We search for the share of Si replaced by Ge that brings the density of states near the Fermi level of Si (Ia-3) to 0.184 states/eV per atom, within 0.004 states/eV per atom, using PBE calculations in GPAW. The available settings are limited to 25, 50, 75 and 100 %.

Starting at 25 %, the result is 0.133 states/eV per atom. With the value of the first run too low at the extreme setting, the search can proceed in one direction only. It continues with 50 %, giving 0.153 states/eV per atom.

A straight line through the last two runs reaches the target at about 89 %. The nearest available setting, 100 %, gives 0.218 states/eV per atom. The last two runs, joined by a straight line, point to about 74 %. The nearest setting, 75 %, gives 0.184 states/eV per atom. This is within tolerance of the target, 0.184 states/eV per atom, and the search ends after four runs.